# Screening crystals of two elements by elastic constant C12

Among 10 crystals of two elements, we look for a crystal whose elastic constant C12 equals 149.8 GPa within 6.0 GPa. Each candidate is calculated in turn with LDA in GPAW 26.7.0. We collect the volume per atom of the candidates, taken from earlier calculations, in the following table.

```
candidate     structure  volume per atom (Å³)
RuGe          CsCl type                  13.2
HgSe        zinc blende                  28.0
Sc2Se3            P-3m1                  22.9
VIr              P4/mmm                  13.2
K2Se       antifluorite                  34.2
PbTe          rock salt                  32.2
SiSe2             I-42d                  24.3
CeO2           fluorite                  12.9
TaB2             P6/mmm                   8.8
Ge3C              P-4m2                  16.5
```

Among crystals of two elements, a larger volume per atom mostly goes with a lower elastic constant C12 in earlier results. We use this trend to choose the next candidate.

Starting with Sc2Se3, we find an elastic constant C12 of 26.9 GPa.

This is too low, so we turn to a crystal with a smaller volume per atom: TaB2, with 8.8 Å³, gives 152.9 GPa.

The result identifies this crystal as the one sought.